**GaInP2 (P3m1) and the strain along [0001] under uniaxial stress needed for a target volume per atom**

This search asks which strain along [0001] under uniaxial stress gives GaInP2 (P3m1) a volume per atom of 22.76 Å³, to within 0.02 Å³. Each step is a PBEsol calculation in Quantum ESPRESSO. Only the settings -1, 0, +1 and +2 % are available for calculation.

The search opens at 0 % with a result of 22.65 Å³. So far the result is too low, and physics points the way: stretching a crystal usually gives it more volume. The search therefore tries +2 % and obtains 22.91 Å³. A linear estimate from the last two results points to about +0.8 %. We run the closest setting, +1 %, and get 22.77 Å³. This one is within the tolerance, and the search finishes.